Out of 15 films with (010) faces, which one has an ionisation energy of 6.8 eV, to within 0.1 eV? I calculated the candidates one by one with revTPSS in VASP. All structures used here come from an earlier relaxation with r2SCAN.

From earlier calculations, the band gap of each candidate is already known:

```
candidate         crystal structure    film  band gap (eV)
KClO3(010)                   P2_1/m  11.2 Å           5.56
Al4GaSb5(010)                  Imm2  10.9 Å           0.56
PbF2(010)                      Pnma   7.7 Å           4.56
Mg3SnPb2Se6(010)               C2/m  18.5 Å           0.49
In3Sb2As(010)                  Imm2  13.5 Å           0.41
Sc3AlInN5(010)                 Imm2   4.5 Å           1.20
V2O5(010)                      Pmmn  17.5 Å           1.07
In3AsP2(010)                   Imm2  18.9 Å           0.77
Sr2PdO3(010)                   Immm   8.0 Å           0.23
ScTaO4(010)                     P-1  10.2 Å           2.52
Cd3Se2S(010)                 Cmc2_1  11.0 Å           1.43
Y2Si2O7(010)                 P2_1/c  16.2 Å           4.46
PbTe(010)                 NiAs type  15.5 Å           0.48
ZrHfO4(010)                      Pc  15.7 Å           3.92
Al2InSb2As(010)                  Cm   8.7 Å           0.94
```

In films with (010) faces, the band gap and ionisation energy have tended to move together in earlier results: a larger band gap mostly means a higher ionisation energy. That guides the search. For the first calculation I took PbF2(010). The result is 6.5 eV. The value is below the target. A crystal with a larger band gap is needed, so I took KClO3(010) (band gap of 5.56 eV), and it gives 6.7 eV. This crystal matches the target within tolerance, which ends the search.